Which of 14 crystals of space group R-3m has a maximum zone-centre phonon frequency without LO shift of 235.4 cm⁻¹, within 9.0 cm⁻¹? The candidates are calculated one by one with PBEsol in GPAW.

The table below lists the candidates together with their mean atomic masses, which are already known.

```
candidate  mean atomic mass (u)
GeSnTe2                     112
RbScS2                       49
CdPbTe2                     144
As                           75
CoCu                         61
RbInSe2                      90
CsRbH2                       55
Ca2PCl                       37
Ca2AsBr                      59
NaTlF2                       66
InSbTe2                     123
CuIr                        128
TiSn3S8                      55
Bi                          209
```

Among crystals of space group R-3m, a higher mean atomic mass has mostly gone with a lower maximum zone-centre phonon frequency without LO shift in earlier results, and the search makes use of this.

The search begins with Ca2PCl, which gives 276.2 cm⁻¹. With the value too high, RbScS2 is chosen next for its higher mean atomic mass of 49 u. Its result is 326.3 cm⁻¹. The value obtained for RbScS2 departs from the target rather than approaching it. This shows that the mean atomic mass is not the only relevant factor, and further candidates are considered. With the value too high, As is chosen next for its higher mean atomic mass of 75 u. Its result is 234.8 cm⁻¹. Having reached the target after three runs, the search ends with this crystal.